The task is to tune the thickness of a film with (111) faces for Ni (fcc) until its density of states near the Fermi level is 1.71 states/eV per atom, give or take 0.01 states/eV per atom. Each run is a PBEsol calculation in GPAW. Only 4, 6, 8 and 10 Å can be used as settings.

We start at 8 Å. The result is 1.75 states/eV per atom.

This is too high. One run does not show which way to go. So a second run is made at 10 Å. It gives 1.71 states/eV per atom. Close enough. The search stops after two runs.